Finding the biaxial strain in the (0001) plane that gives YNi5 (P6/mmm) a chosen volume per atom

For YNi5 (P6/mmm), we look for the biaxial strain in the (0001) plane that gives a volume per atom of 13.52 Å³, to within 0.03 Å³. Each run is a PBEsol calculation in Quantum ESPRESSO. Only the settings 0, +1, +2 and +3 % are open to calculation, and no values in between can be tried.

We begin at 0 % and obtain 13.03 Å³. So far the value is too low. Physics gives a clear hint here: stretching a crystal usually gives it more volume. Following that hint, we move to +1 % and obtain 13.20 Å³. A linear estimate from the last two runs puts the target near +2.9 %. The nearest setting we can use is +3 %, and it gives 13.54 Å³. This meets the tolerance, and no further runs are needed.